# Screening crystals of the WC type by maximum zone-centre phonon frequency without LO shift

This section searches 9 crystals of the WC type for a maximum zone-centre phonon frequency without LO shift of 605 cm⁻¹ within 10 cm⁻¹. Each candidate is calculated in turn with r2SCAN in the unnamed code.

Previous calculations already determine the bulk modulus for every candidate, which the table summarises.

| candidate | bulk modulus (GPa) |
|---|---|
| AuRu | 229 |
| AlAg | 104 |
| MoN | 370 |
| WN | 401 |
| NbN | 332 |
| NbP | 192 |
| WC | 404 |
| CuIr | 258 |
| TaN | 361 |

The choice follows a trend from earlier results for crystals of the WC type: where the bulk modulus is higher, the maximum zone-centre phonon frequency without LO shift is mostly higher as well. Our first calculation, for AuRu, gives a maximum zone-centre phonon frequency without LO shift of 201 cm⁻¹. The result is too low. A higher bulk modulus points to WC, with 404 GPa, and the calculation gives 619 cm⁻¹. From a linear estimate through the last two results, the target lies at a bulk modulus of about 398 GPa. The closest remaining crystal, WN (401 GPa), gives 477 cm⁻¹. After three runs, the search ends without a match. The results so far and the rule that guides the search place the wanted crystal at a bulk modulus between 401 GPa and 404 GPa, yet none of the untried candidates falls in this range. The closest result is that of WC, at 619 cm⁻¹.